Among 10 crystals that contain iron, one with a mean nearest-neighbour distance of 2.606 Å, within 0.030 Å, is to be found. Candidates are calculated one at a time with PBE in SIESTA 5.4.2.

Known in advance for all candidates is the mean atomic mass, given in the following table.

```
candidate,mean atomic mass (u)
FeNiB (Ima2),41.8
FePt3 (C2/m),160.3
BaFeO3 (cubic perovskite),48.2
FeCo8Se8 (Fm-3m),68.2
FeNi5PdRe (P4/mmm),80.2
Fe4Co3Ni (Im-3m),57.4
Fe4Ni3Pt (P4/mmm),74.3
ScHf5FeSb2 (Amm2),137.4
LaFePtSn2 (I-4m2),125.5
FeAu7 (Im-3m),179.3
```

The choice was guided by earlier results for crystals that contain iron: where the mean atomic mass is higher, the mean nearest-neighbour distance is mostly larger as well.

A first calculation, for FeNiB, gives 2.137 Å.

Below target, so the next candidate has a higher mean atomic mass: LaFePtSn2 at 125.5 u, giving 2.830 Å.

The value lies above the target. A lower mean atomic mass is therefore sought, and FeNi5PdRe, at 80.2 u, gives 2.539 Å.

No crystal was found after three runs. A mean atomic mass between 80.2 u and 125.5 u is indicated by the results and by the rule that guided the search. No untried candidate lies in this interval. The nearest value obtained was 2.539 Å, for FeNi5PdRe.